### Control of the volume per atom of As (R-3m) by the strain along [1-100] under uniaxial stress

For As (R-3m), the strain along [1-100] under uniaxial stress is sought at which the volume per atom comes to 22.173 Å³ within 0.007 Å³. The runs use vdW-DF3-opt2 in Quantum ESPRESSO. Calculations are available only at the following settings: -2, -1, 0, +1 and +2 %.

The first run, at 0 %, gives 22.119 Å³. The result is too low, and because stretching a crystal usually gives it more volume, the next setting is +2 %. It yields 22.187 Å³.

The runs at 0 % and +2 % lie on either side of the target. At +1 %, in between, the value is 22.154 Å³. No available setting meets the target of 22.173 Å³. The results for the neighbouring settings +1 % and +2 % bracket it, but neither lies within the tolerance. The closest is +2 %, with 22.187 Å³. A straight line between the two results reaches the target at about +1.6 %.